Of 12 crystals that contain titanium, which reaches a density of 4.0 g/cm³, within 0.2 g/cm³? Calculations with r2SCAN in the unnamed code answer this, one candidate at a time.

Each candidate is listed with its known mean atomic mass:

| candidate | mean atomic mass (u) |
|---|---|
| TiS2 (P4_2/nmc) | 37 |
| TiNbAl6 (Cmmm) | 38 |
| TiAlC2 (R-3m) | 25 |
| Ti2NbVO8 (Immm) | 31 |
| TiWC2 (P4/mmm) | 64 |
| Zr2HfTiO8 (Amm2) | 45 |
| Ti3TaSi8 (C222) | 46 |
| Ti3Pd (Cu3Au type) | 63 |
| PbTiO3 (P2_1/m) | 61 |
| TiWO4 (P-42_1m) | 49 |
| HfTiGe2O6 (I4mm) | 47 |
| TiCu2Mo (P-6m2) | 68 |

Among crystals that contain titanium, those with a higher mean atomic mass have mostly had a higher density in earlier results, and the search uses this. Starting with HfTiGe2O6 gives a density of 5.9 g/cm³. The value lies above the target, so Ti2NbVO8 is chosen for its lower mean atomic mass, 31 u. It yields 4.8 g/cm³. Too high. Next is a crystal with a lower mean atomic mass: TiAlC2, at 25 u. It gives 4.1 g/cm³. That is close enough to the target, and this crystal is the one looked for.